# Setting the mean nearest-neighbour distance of KF (rock salt) by varying the share of F replaced by Br

Using PBEsol in VASP, we search for the share of F replaced by Br at which the mean nearest-neighbour distance of KF (rock salt) equals 3.289 Å, give or take 0.030 Å. Since calculations could be done at 0, 25, 50, 75 and 100 % only, the question must be answered among these values.

The search opens with a run at 0 %, which gives 2.655 Å. The first run used a setting at the end of the available range, and its result was too low. Only settings on one side therefore remain, and the next to try is 25 %, which gives 2.904 Å. From a straight line through the two latest points, the target should lie at roughly 64 %. A run at 75 %, the nearest setting to this, yields 3.186 Å. Drawing a straight line through the last two results, we expect the target near 93 %. We therefore run at 100 %, the closest available setting, and obtain 3.278 Å. We have thus reached 3.289 Å within the tolerance, and the search finishes here.